# Finding the strain along [11-20] under uniaxial stress at which Ta2WB6 (R-3m) reaches a target transverse strain

At what strain along [11-20] under uniaxial stress does Ta2WB6 (R-3m) reach a transverse strain of 0.3 %, within 0.1 %? Calculations with PET-OMat-S in UPET can answer that, as follows. The set of settings is fixed at -2, -1, +1 and +2 %, and runs outside that set are not possible.

A first run at +2 % comes out at -0.6 %. So far the result is too low, and because a crystal that is stretched in one direction usually shrinks across it, the search moves to +1 %. That run gives -0.3 %. From a straight line through the two most recent results, the target should be at about -1.0 %. The run at -1 %, as close as possible to that, gives 0.3 %. That is within tolerance of the target, so the search stops here.

The full list of runs, in the order they were carried out, is below.

| strain (%) | transverse strain (%) |
|---|---|
| 2 | -0.6 |
| 1 | -0.3 |
| -1 | 0.3 |